### Biaxial strain in the (001) plane needed for a given mean nearest-neighbour distance in InAs (zinc blende)

For InAs (zinc blende), the aim is to locate the biaxial strain in the (001) plane at which the mean nearest-neighbour distance equals 2.6134 Å within 0.0010 Å. The runs below were done with PBEsol in the unnamed plane-wave code. For this question the available runs cover -3, -2, -1 and 0 % only.

The first run, at 0 %, gives 2.6360 Å. Given that stretching a crystal usually moves its atoms apart, a result that is too high calls for a move toward −1 %. The run there gives 2.6284 Å. A linear estimate from the last two results puts the target near −3.0 %, so the next run is at −3 %, the closest setting available, and gives 2.6134 Å. The result lies within the allowed deviation from the target, so the search ends after three runs.

All runs from the steps above are collected in the table below, kept in the order in which they were done.

```
strain (%)	mean nearest-neighbour distance (Å)
0	2.6360
-1	2.6284
-3	2.6134
```